# Searching crystals of three elements for a target shear modulus

The task is to identify which of 10 crystals of three elements reaches a shear modulus of 41.0 GPa within 5.0 GPa. Calculations with MACE-MPA-0 in MACE treat one candidate at a time. Earlier calculations give the volume per atom of each candidate, listed in the following table.

| candidate | volume per atom (Å³) |
|---|---|
| Rb2PtBr6 (Fm-3m) | 35.761 |
| Ti3Si3N8 (P-6) | 12.101 |
| VCrSe4 (Imma) | 21.272 |
| BaLi9Co2 (P6/mmm) | 19.356 |
| ReMoB2 (P2/c) | 10.198 |
| ZnTeO4 (Pnma) | 14.335 |
| TaAlB4 (Pmmm) | 8.860 |
| BAsO4 (I-4) | 12.334 |
| TiGaCo2 (P4/mmm) | 12.445 |
| Ga4InAs5 (R3m) | 24.864 |

Within crystals of three elements, earlier results link a larger volume per atom to a smaller value of shear modulus in most cases. The candidates are chosen accordingly. First, ReMoB2 is calculated, giving a shear modulus of 150.2 GPa. The result lies above the target. The search therefore moves to Ga4InAs5, whose volume per atom is larger at 24.864 Å³, and obtains 26.9 GPa. From a linear estimate, the target corresponds to a volume per atom of about 23.187 Å³. The search continues with VCrSe4, whose volume per atom of 21.272 Å³ is nearest, and obtains 9.9 GPa. The value for VCrSe4 departs from the expected trend and moves away from the target. This shows that the volume per atom is not the sole influence. The search continues. Because the result is too low, ZnTeO4 is calculated next. Its volume per atom of 14.335 Å³ is smaller, and it yields 18.9 GPa. The result lies below the target. The search therefore moves to Ti3Si3N8, whose volume per atom is smaller at 12.101 Å³, and obtains 42.5 GPa. With this result the search for a crystal matching 41.0 GPa is complete.